**Selection by minimum direct gap within a set of crystals that contain carbon**

The goal is to find, among 12 crystals that contain carbon, a crystal with a minimum direct gap of 7.14 eV. A deviation of 0.20 eV is accepted. The minimum direct gap of each candidate is computed separately with r2SCAN+rVV10 in VASP 6.6.1.

For each candidate, the mean nearest-neighbour distance is already available from earlier calculations. These values are collected in the following table.

| candidate | mean nearest-neighbour distance (Å) |
|---|---|
| HC (P-3m1) | 1.107 |
| SiC (P6_3mc) | 1.882 |
| SiPbTeC (R3m) | 2.133 |
| Ti2CO2 (I-4m2) | 1.883 |
| CaCO3 (R-3c) | 1.503 |
| SnC (P6_3mc) | 2.184 |
| CO2 (rutile) | 1.167 |
| CO2 (Pbcn) | 1.168 |
| TiSiC2 (P3m1) | 1.914 |
| Si7GeC8 (P3m1) | 1.889 |
| VGaC2 (P6_3mc) | 1.912 |
| CaMgC2O6 (R-3) | 1.475 |

Within crystals that contain carbon, the mean nearest-neighbour distances and minimum direct gaps from earlier results mostly move in opposite directions. A larger mean nearest-neighbour distance thus points to a smaller minimum direct gap. This guides which candidate is tried next.

The calculation for CaCO3 comes first. It yields 5.82 eV. Too low, so we move to a smaller mean nearest-neighbour distance. The candidate is CO2 (Pbcn), at 1.168 Å. The calculation yields 7.18 eV. This is the crystal that was looked for. No further candidates need to be checked.